### Screening of crystals of space group I-4 that contain arsenic for a target minimum direct gap

Which of 9 crystals of space group I-4 that contain arsenic has a minimum direct gap of 1.351 eV, to within 0.200 eV, is determined by calculating one candidate after another with r2SCAN in the unnamed plane-wave code.

Earlier calculations provide the formation energy of every candidate, as summarised in the table below.

| candidate | formation energy (eV/atom) |
|---|---|
| Al5AsN4 | -1.1931 |
| AlAsO4 | -2.1656 |
| ScAsO4 | -2.3336 |
| ZnCdSi2As4 | -0.2339 |
| MgBeGe2As4 | -0.2664 |
| MgBeSi2As4 | -0.3171 |
| Al5Sb4As | -0.3313 |
| BAsO4 | -1.8269 |
| Al5AsP4 | -0.7236 |

The choice of the next candidate was guided by earlier results for crystals of space group I-4 that contain arsenic, according to which the minimum direct gap mostly falls as the formation energy rises.

For ScAsO4, the first candidate, the minimum direct gap is calculated to be 5.442 eV. With the result above the target, Al5AsP4 is selected next for its higher formation energy of -0.7236 eV/atom. This yields 2.308 eV. A crystal with a higher formation energy is required because the result lies above the target. MgBeSi2As4, with a formation energy of -0.3171 eV/atom, is calculated next and gives 1.476 eV. This crystal is thus the one sought, and no further candidates were calculated. In total, three runs were made.